**Finding the share of Ta replaced by Nb that gives Ta6CN2 (P-31m) a chosen formation energy**

This section describes how I searched for the share of Ta replaced by Nb at which the formation energy of Ta6CN2 (P-31m) equals -0.7949 eV/atom within 0.0040 eV/atom, with calculations at the PET-OMat-S level in UPET 0.3.1. Only 0, 33.3, 66.7, 83.3 and 100 % can be used as settings.

A first run at 0 % results in -0.8253 eV/atom. The value from the first run, taken at an end of the range, was too low. The settings left to try all lie on the same side of it. Of these, 66.7 % is next, with a result of -0.7690 eV/atom. A linear estimate from the last two points gives about 36 %, so I chose the nearest available setting, 33.3 %. This yields -0.7965 eV/atom. The value is within the tolerance, so the search was complete after three runs.